This brief looks for the biaxial strain in the (0001) plane at which CdS (wurtzite) has a mean nearest-neighbour distance of 2.583 Å, to within 0.001 Å. The calculations use PBE and are run with Quantum ESPRESSO. For reference, the available settings are -0.75, 0, +0.75 and +1.5 %, and no others.

The first run, at 0 %, gives 2.569 Å. It is known that stretching a crystal usually moves its atoms apart. With the current value too low, the next setting to try is +0.75 %, which yields 2.578 Å. The last two points define a straight line that meets the target at about +1.17 %. At +1.5 %, the closest available setting, the value is 2.583 Å. This lies within the tolerance, so the search ends after three runs.